The question was at which thickness of a film with (010) faces the mean nearest-neighbour distance of YGaIn2N4 (Cm) reaches 2.0249 Å, within 0.0040 Å. We answered it with r2SCAN calculations in the unnamed plane-wave code. Runs were only possible at 3.6, 5.4, 7.1 and 8.9 Å.

A first run was made at 3.6 Å and gave 1.9544 Å. After the first run at the end of the range gave too low a value, the only settings left were on one side of it. We ran 7.1 Å next. The result was 2.0122 Å. The last step went the right way but not far enough, so the next run was at 8.9 Å, further on. It gave 2.0273 Å. This was close enough to 2.0249 Å, which ended the search after three runs.